## Finding a set ionisation energy among films with (010) faces that contain phosphorus

This entry searches 15 films with (010) faces that contain phosphorus for one with an ionisation energy of 5.40 eV, within 0.04 eV. Candidates are calculated one by one with r2SCAN in VASP 6.6.1.

The band gap of each candidate is known from earlier calculations. The table lists them.

| candidate | crystal structure | film | band gap (eV) |
|---|---|---|---|
| Al3AsPN(010) | Imm2 | 7.4 Å | 1.11 |
| GaIn2AsP2(010) | Cc | 12.3 Å | 1.38 |
| Al4AsP3(010) | Cm | 3.9 Å | 2.58 |
| SrCaZn4P4(010) | C2/m | 6.0 Å | 1.10 |
| AlGa2As2P(010) | Cm | 7.9 Å | 1.45 |
| Al2Ga2AsP3(010) | Cm | 5.9 Å | 0.73 |
| Al2In3As3P2(010) | Cm | 6.2 Å | 0.87 |
| CdPbAsP(010) | Cc | 8.6 Å | 0.66 |
| Al4As3P(010) | Cm | 7.9 Å | 2.13 |
| GaIn2P3(010) | Imm2 | 18.2 Å | 1.41 |
| Al3SbPN(010) | Cm | 5.4 Å | 0.65 |
| AlGa3As3P(010) | Cm | 9.9 Å | 1.13 |
| AlGa2In2P5(010) | Cm | 4.0 Å | 2.23 |
| B4PN3(010) | Cm | 6.8 Å | 1.62 |
| Ga4InP5(010) | Cm | 7.8 Å | 1.54 |

The choice follows a trend seen in earlier results for films with (010) faces that contain phosphorus. There, a larger band gap mostly means a higher ionisation energy. Run 1 is Al3AsPN(010). Its ionisation energy comes out as 4.90 eV. Too low. Next is a crystal with a larger band gap, B4PN3(010) at 1.62 eV. Result: 5.87 eV. A straight line through the last two points meets the target near a band gap of 1.37 eV. Among those left, GaIn2AsP2(010) is nearest with 1.38 eV. Its result is 5.38 eV. This is the one that was looked for, with the target of 5.40 eV met.